Target: a density of 5.06 g/cm³ ± 0.01 g/cm³ for MoSnS4 (Cm). Runs with PBE+D3(BJ) in VASP vary the biaxial strain in the (100) plane until the target is met. Runs are possible only at -4.5, -3, -1.5 and 0 %.

Starting at 0 %, the calculation returns 4.84 g/cm³.

With the value too low, the search turns to -1.5 %, because stretching a crystal usually lowers its density. The run gives 4.92 g/cm³.

The linear estimate from the last two runs is about -4.1 %. We run at -4.5 %, the closest available setting, and get 5.06 g/cm³.

The value falls within the tolerance. No further run is needed.